**Tuning the lattice parameter a of LiIn2BiSe2 (I-4m2) by share of Se replaced by S**

This search looks for the share of Se replaced by S at which the lattice parameter a of LiIn2BiSe2 (I-4m2) hits 4.2896 Å to within 0.0050 Å, using PET-OMAD-S as implemented in UPET 0.3.1. Only 0, 25, 50, 75 and 100 % are available as settings for a run.

We start at 0 % and get 4.3928 Å. With the first run at an end of the range and its value too high, there is just one side left to search. Next in line is 50 %, giving 4.3346 Å. Fitting a straight line to the last two runs gives an estimate of about 89 %. We take 100 %, as close as we can get, and obtain 4.2901 Å. This is within the tolerance, and the search is complete after three runs.